Calculations at the PBEsol level in VASP are used here to find at which pressure the volume per atom of BaTaTe3 (P6_3/mmc) equals 28.62 Å³, within 0.10 Å³. The available settings are 0, 1.5, 3 and 4.5 GPa, and runs at settings in between are not possible.

Starting at 0 GPa, the calculation gives 31.06 Å³. Our value at this stage is too high, and pressure lowers the volume per atom. The next setting is therefore 3 GPa, with a result of 29.31 Å³. The linear estimate through the last two points is about 4.2 GPa. At 4.5 GPa, the nearest setting available, the result is 28.62 Å³. Being within the tolerance, this result concludes the search.